Candidates from films that contain gallium for a required ionisation energy

Candidates: 8 films that contain gallium. Wanted: an ionisation energy of 5.9 eV, allowing 0.1 eV. Each is calculated in turn with r2SCAN+D3(BJ) in GPAW. Structures were relaxed beforehand with PBE. Earlier calculations already give the band gap of every candidate. Listed below.

| candidate | crystal structure | film | band gap (eV) |
|---|---|---|---|
| Al5Ga5Sb4As6(11-20) | – | 10 Å, Sb at the surface | 0.6 |
| Ga2Se3(010) | Cc | 6.0 Å | 1.8 |
| GaSb(110) | zinc blende | 8.8 Å | 0.8 |
| AlGaTlP3(010) | Imm2 | 6.0 Å | 0.6 |
| Ga2O3(100) | C2/m | 12.1 Å | 2.6 |
| GaN(001) | rock salt | 10.7 Å | 0.1 |
| Al2GaP2N(100) | I-4m2 | 7.3 Å | 1.3 |
| GaCuSe2(110) | I-42d | 8.0 Å | 1.3 |

In earlier results for films that contain gallium, a higher ionisation energy was mostly found together with a larger band gap. This steers the choice.

1. Began with AlGaTlP3(010) and got 5.4 eV.
2. Since the last result is too low, tried Al2GaP2N(100) (a larger band gap, 1.3 eV) and got 5.2 eV.
3. The result for Al2GaP2N(100) runs counter to the rule and away from the target, which shows the band gap is not all that matters. The search goes on. Going to a larger band gap because the value is too low: Ga2Se3(010), band gap 1.8 eV, result 5.9 eV.

This is the crystal sought (target 5.9 eV). Search stopped after three runs.